**Finding a set transverse speed of sound among crystals that contain molybdenum**

Aim: find which of 14 crystals that contain molybdenum has a transverse speed of sound of 3.07 km/s, within 0.10 km/s. The transverse speed of sound is calculated with MACE-MPA-0 in MACE, one candidate at a time. The candidates and their mean nearest-neighbour distance, as known from earlier calculations, are as follows.

| candidate | structure | mean nearest-neighbour distance (Å) |
|---|---|---|
| AgMo | R-3m | 2.77 |
| MoB4 | Immm | 1.90 |
| CrMoCN | Cm | 1.96 |
| HfTiMoN3 | Pm | 2.11 |
| TiNb2MoN4 | P-3m1 | 2.18 |
| Nb3Co3Ru5Mo | Pmm2 | 2.66 |
| MoAsP | Cmc2_1 | 2.34 |
| NbWMo2 | P2/m | 2.75 |
| TaMoC2 | P4/mmm | 2.21 |
| NbMo2Si6 | C222 | 2.56 |
| NbPt4MoSi6 | Pm | 2.45 |
| TiNi3Ru3Mo | P4mm | 2.59 |
| NbCo6Mo | P-6m2 | 2.50 |
| HfMoTe2Se2 | P2/m | 2.67 |

For crystals that contain molybdenum, earlier results link mean nearest-neighbour distance and transverse speed of sound. A larger mean nearest-neighbour distance mostly comes with a lower transverse speed of sound. The choice below follows this.

The search starts with HfTiMoN3. Result: 3.27 km/s.

The last result is too high, so the search moves to a larger mean nearest-neighbour distance. TiNb2MoN4 (2.18 Å) gives 4.62 km/s.

The result of TiNb2MoN4 contradicts the rule of thumb. It lies further from the target. The mean nearest-neighbour distance is not the only factor. The search goes on. We are above the target, so we look for a larger mean nearest-neighbour distance. The choice falls on NbMo2Si6, with 2.56 Å, which gives 5.18 km/s.

NbMo2Si6 moved the value away from the target, against the rule of thumb. The mean nearest-neighbour distance alone does not decide the result. The search continues. Since the result is too high, we turn to AgMo, which has a larger mean nearest-neighbour distance (2.77 Å). It gives 1.56 km/s.

A linear estimate places the target near a mean nearest-neighbour distance of 2.68 Å. The next candidate is HfMoTe2Se2 (2.67 Å), the closest of those remaining, with a result of 1.56 km/s.

The last result is too low, so the search moves to a smaller mean nearest-neighbour distance. TiNi3Ru3Mo (2.59 Å) gives 3.05 km/s.

It matches 3.07 km/s within the tolerance. The search ends with this crystal.